At which strain along [11-20] under uniaxial stress does the transverse strain of SiGe (P-6m2) come to -0.221 %, within 0.040 %? We answered this with PET-OMat-S calculations in UPET. Only -2, -1, +1 and +2 % are available as settings for the runs.

The run at -2 % gives 0.355 %. The current result is too high. Because a crystal that is stretched in one direction usually shrinks across it, the search moved to -1 %, which gave 0.174 %.

The linear estimate is +1.2 %. The nearest setting we can use is +1 %. It gives -0.217 %. The search stops here, since the result matches -0.221 % within the tolerance.

Each run from the steps above is given in the table below, in the order performed.

| strain (%) | transverse strain (%) |
|---|---|
| -2 | 0.355 |
| -1 | 0.174 |
| 1 | -0.217 |